For Al2Ga4As3P3 (P1), the task is to tune the strain along [010] under uniaxial stress until the band gap is 1.598 eV, within 0.020 eV. Each setting is calculated with r2SCAN+D3(BJ)-ATM in the unnamed code. The calculations can be done at -3, -2, -1 and 0 % and at no other settings.

At 0 %, the starting point, the result is 1.713 eV. The first run already used the setting at the end of the range, and its value came out too high. Only settings on one side remain, so the next run used −1 %, which gave 1.592 eV. This lies close enough to the target value of 1.598 eV, so no further runs are needed.